The question here is which biaxial strain in the plane normal to [111] sets the volume per atom of Ag (fcc) to 15.57 Å³, within 0.04 Å³, and we answer it with LDA calculations in the unnamed plane-wave code. The available settings are -2.5, -1.67, -0.83, -0.42, 0, +0.42, +0.83, +1.25, +1.67, +2.08 and +2.5 %, and no others.

We start at +2.08 % and obtain 16.37 Å³. The current result is too high. It is known that stretching a crystal usually gives it more volume. The search accordingly steps to +0.42 %, where the value becomes 16.09 Å³. A straight line through the two latest results crosses the target near -2.66 %. We therefore calculate at -2.5 %, the nearest setting, and get 15.56 Å³. This lies within the tolerance of the target, so the search ends.